Protocol: setting the ionisation energy of BaSeS3 (P2_1/m) through the thickness of a film with (100) faces

The aim of this experiment is to find the thickness of a film with (100) faces at which BaSeS3 (P2_1/m) has an ionisation energy of 4.756 eV, with a tolerance of 0.010 eV. The runs use PBEsol in GPAW 26.7.0. We can perform runs at 5.4, 10.9, 16.3 and 21.7 Å, but at no other settings.

At 16.3 Å, the starting point, the calculation gives 4.778 eV. Since the result is too high and the direction of change is not yet known, a second setting, 10.9 Å, is tested. It gives 4.825 eV. Since the step led away from the target, the direction is reversed and 21.7 Å is tried. It yields 4.752 eV. This value satisfies the tolerance, so the protocol stops at this point.

To close the protocol, the runs are listed below in the same order in which they were made.

| thickness (Å) | ionisation energy (eV) |
|---|---|
| 16.3 | 4.778 |
| 10.9 | 4.825 |
| 21.7 | 4.752 |